At which biaxial strain in the (110) plane does the mean nearest-neighbour distance of SrRuO3 (I4/mcm) reach 2.102 Å, within 0.001 Å? This section answers the question with r2SCAN calculations in VASP 6.6.1. The runs can only be made at the following settings: 0, +0.5, +1 and +1.5 %.

A first calculation at +0.5 % yields 2.106 Å.

To correct a value that is too high, we use the fact that stretching a crystal usually moves its atoms apart. This leads to 0 %, and the run gives 2.102 Å. With this result close enough to 2.102 Å, the search ends after two runs.